### Selecting among crystals that contain lithium by transverse speed of sound

Which of 10 crystals that contain lithium has a transverse speed of sound of 2.188 km/s, within 0.100 km/s? To answer this, the transverse speed of sound is calculated for one candidate at a time with PBEsol in Quantum ESPRESSO 7.5. Earlier calculations provide the volume per atom of every candidate, as listed in the following table.

```
candidate     structure  volume per atom (Å³)
Li3Ag        Cu3Au type                16.272
Li2ZnCdAs2        P-4m2                18.553
NaLi2Co3O6         C2/m                 8.452
LiCl        zinc blende                20.125
Li2SnO3          Cmc2_1                11.925
Li2ZrN2           P-3m1                 9.966
LiBr        zinc blende                24.470
LiAl2Rh         Heusler                13.367
Li6BrClO2        P4/mmm                11.768
LiI         zinc blende                31.705
```

For crystals that contain lithium, previous results indicate that the volume per atom and the transverse speed of sound tend to move in opposite directions, a larger volume per atom mostly accompanying a lower transverse speed of sound. The next candidate is chosen with this in mind.

The first calculation, for Li2ZrN2, yields 5.192 km/s.

Since the result exceeds the target, LiBr is chosen next for its larger volume per atom of 24.470 Å³. Its value is 1.445 km/s.

Joining the last two results by a straight line gives a volume per atom of about 21.594 Å³ for the target. LiCl, with 20.125 Å³, is the closest of those remaining and gives 2.142 km/s.

This is the crystal sought, as its value is close enough to 2.188 km/s.